## Finding the thickness of a film with (010) faces that gives WMoSi4 (Cmmm) the density of states near the Fermi level we want

For WMoSi4 (Cmmm), we look for the thickness of a film with (010) faces that brings the density of states near the Fermi level to 0.29 states/eV per atom, within 0.03 states/eV per atom. Each run uses r2SCAN+rVV10 in VASP. We take the crystal structures as relaxed beforehand with PBEsol, and compute everything here on top of them. The runs are limited to 3.9, 7.8, 11.7 and 15.6 Å, and nothing in between.

At 7.8 Å, our first calculation gives 0.36 states/eV per atom. We need a lower value but can't tell the direction from one run, so we check 15.6 Å. It gives 0.21 states/eV per atom. Since 7.8 Å and 15.6 Å bracket the target, we go to 11.7 Å, between the two, and get 0.28 states/eV per atom. Close enough: the result sits within the tolerance, so the search ends here.

The table below lists every run from above, in the order we ran them.

```
thickness (Å)	DOS within 0.2 eV of the Fermi level (states/eV per atom)
7.8	0.36
15.6	0.21
11.7	0.28
```